To settle which pressure yields a band gap of 0.316 eV for Ga3In2As3P2 (Imm2), within 0.010 eV, a series of LDA calculations was run in CP2K 2026.2. Because runs can only be performed at 0, 1, 2 and 4 GPa, the question comes down to choosing among these settings.

The search begins at 0 GPa, where the result is 0.237 eV. The search began at the edge of the range, where the result turned out too low. That narrowed the options to settings on one side only, and the following run, with 1 GPa, gives 0.317 eV. This result is close enough to the target of 0.316 eV, and the search stops.